The volume per atom of SiC (P6_3mc) was calculated with UPET 0.3.1 at the PET-OMat-S level for several values of the biaxial strain in the (0001) plane, until a value of 10.736 Å³ was reached within 0.030 Å³. Runs can be performed only at the settings -1.2, 0, +1.2 and +2.4 %, and no intermediate values are accessible.

At +2.4 %, a value of 10.959 Å³ was obtained. The value obtained so far was too high. Since stretching a crystal usually gives it more volume, the search moved to +1.2 %, which gave 10.723 Å³. The target of 10.736 Å³ is thus met within the tolerance, and the search was concluded after two runs. Exactly 10.736 Å³ would be reached at approximately +1.27 %, as estimated by interpolation between the runs.